Calculations with PET-OMat-S in UPET 0.3.1 are used to identify which of 10 crystals of three elements reaches a transverse speed of sound of 2.82 km/s, within 0.07 km/s. The candidates are treated one at a time. The table below gives the known mean atomic mass of every candidate.

| candidate | mean atomic mass (u) |
|---|---|
| SrNi2O6 (P-31m) | 33.44 |
| CoNi2Cu (C2/m) | 59.97 |
| CoW2Si (F-43m) | 113.67 |
| HfSi5N8 (R-3m) | 30.78 |
| Mn2TeS (P3m1) | 67.38 |
| FeRu2Sn (Heusler) | 94.17 |
| HfSnC2 (P3m1) | 80.31 |
| TiWSe2 (P-3m1) | 97.41 |
| PdPt3S4 (Fmmm) | 102.49 |
| MgSnO3 (R-3) | 38.20 |

Previous results for crystals of three elements reveal that the mean atomic mass and the transverse speed of sound tend to move in opposite directions, those with a higher mean atomic mass mostly having a lower transverse speed of sound. This helps to narrow the search.

1. The first calculation, for CoW2Si, yields 2.03 km/s.
2. Since the value is too low, the next candidate should have a lower mean atomic mass. FeRu2Sn, with 94.17 u, gives 2.85 km/s.

That matches the target of 2.82 km/s, so this crystal is the one being looked for.